The aim is to find, among 10 crystals of space group C2/m, one with a density of states near the Fermi level of 1.093 states/eV per atom, to within 0.050 states/eV per atom. The density of states near the Fermi level is calculated with vdW-DF-C09 in SIESTA, one candidate at a time. Before the calculations, the structures were relaxed using PBEsol. The candidates are listed below with their mean atomic mass, which is already known.

| candidate | mean atomic mass (u) |
|---|---|
| Pd2Pt3 | 159.62 |
| WP2 | 81.93 |
| Co4Ru | 67.36 |
| Ti2FeS4 | 39.97 |
| NbAl6W | 54.83 |
| TiAl6W | 49.20 |
| Cr2CoSe4 | 68.40 |
| NiAu | 127.83 |
| Zr2ZnAl2Ni | 60.08 |
| InCo2Sb | 88.61 |

For crystals of space group C2/m, earlier data link a higher mean atomic mass to a higher density of states near the Fermi level in most cases, and this steers the selection. The search starts with WP2, which gives 0.264 states/eV per atom. As the value is below the target, Pd2Pt3 is chosen next for its higher mean atomic mass of 159.62 u. It yields 1.779 states/eV per atom. A linear estimate from the last two results places the target near a mean atomic mass of 124.44 u. The closest remaining candidate is NiAu, at 127.83 u, which gives 1.224 states/eV per atom. The last result is too high, so a crystal with a lower mean atomic mass comes next: InCo2Sb, at 88.61 u. It gives 0.769 states/eV per atom. Search closed without a match. On the results so far and the rule guiding the search, the wanted crystal should have a mean atomic mass between 88.61 u and 127.83 u, but none of the untried candidates falls within that range. The nearest result was that of NiAu, at 1.224 states/eV per atom.